At which pressure does the band gap of GeTe (R3m) reach 0.54 eV within 0.01 eV? Determined by calculations with optB88-vdW in VASP 6.6.1. Only the settings 0, 1, 2 and 4 GPa are available for runs.

Starting at 0 GPa, the result is 0.62 eV.

With the value from the extreme setting too high, the search moves inward to 2 GPa, which gives 0.54 eV.

The search is complete after two runs, as this result lies within tolerance.